For SiSn3O8 (R-3), we search for the biaxial strain in the (0001) plane that gives a mean nearest-neighbour distance of 1.9065 Å, within 0.0020 Å. Each run uses rigid-ion Morse in LAMMPS 22 Jul 2025. The workflow accepts only -1, -0.5, 0, +0.5 and +1 % as settings, so the answer has to come from this list.

At +1 %, the first calculation yields 1.9394 Å.
So far the result is too high. We know that stretching a crystal usually moves its atoms apart, so the next run uses +0.5 % and gives 1.9314 Å.
A straight line through the last two runs reaches the target at about -1.06 %. The nearest available setting is -1 %, which gives 1.9078 Å.
The result falls within the tolerance, and we stop after three runs.